Finding the wanted ionisation energy among sheets that contain tungsten

We search 10 sheets that contain tungsten for an ionisation energy of 6.478 eV, with a tolerance of 0.060 eV. Candidates are calculated one by one using r2SCAN+D3(BJ) in the unnamed plane-wave code. For each candidate the mean nearest-neighbour distance is already known from previous calculations, as shown below.

```
candidate          form  mean nearest-neighbour distance (Å)
WTeSe          2 layers                                 2.60
WMo2S6     single layer                                 2.40
WMoSe2S2       2 layers                                 2.44
WS2        single layer                                 2.41
Cu2WS4         3 layers                                 2.25
WMoTe4     single layer                                 2.72
WMoTe2S2   single layer                                 2.51
HfW2O8         2 layers                                 1.79
WMoO4          3 layers                                 2.02
WSeS           2 layers                                 2.44
```

Earlier results for sheets that contain tungsten show that those with a larger mean nearest-neighbour distance mostly have a lower ionisation energy. This guides the choice of the next candidate.

We start with WTeSe and obtain an ionisation energy of 4.924 eV. The result falls short of the target. We pick a crystal with a smaller mean nearest-neighbour distance, Cu2WS4 at 2.25 Å, and obtain 5.871 eV. A straight line through the last two results puts the target at a mean nearest-neighbour distance of about 2.03 Å. Of those left, WMoO4 comes nearest (2.02 Å), and it gives 6.474 eV. This crystal is the one that was looked for, and the search ends.